Candidates: 9 crystals that contain aluminium. Target mean nearest-neighbour distance: 2.6060 Å, within 0.0500 Å. Method: r2SCAN+rVV10 in VASP 6.6.1, one candidate at a time.

For every candidate, the mean atomic mass is already known:

| candidate | mean atomic mass (u) |
|---|---|
| Al6AsN5 (R32) | 25.57 |
| Al3Ir (P-6m2) | 68.29 |
| Sc2AlBi3 (P-6m2) | 123.97 |
| AlSb (zinc blende) | 74.37 |
| AlB3As2N2 (P3m1) | 29.66 |
| AlB2N3 (Fmm2) | 15.10 |
| NaAlSi (P4/nmm) | 26.02 |
| ScAlIn2N4 (Cm) | 44.70 |
| AlHO2 (Pmn2_1) | 15.00 |

The choice is guided by earlier results for crystals that contain aluminium. There, a higher mean atomic mass usually means a larger mean nearest-neighbour distance.

The first candidate is Sc2AlBi3. Its mean nearest-neighbour distance comes out at 2.9939 Å. The result is too high. Next is AlSb, with a lower mean atomic mass (74.37 u). It gives 2.6705 Å. A straight line through the last two results points to a mean atomic mass of roughly 64.48 u. Among those left, Al3Ir is nearest with 68.29 u. Its result is 2.6176 Å. This crystal meets the target of 2.6060 Å. The search stops.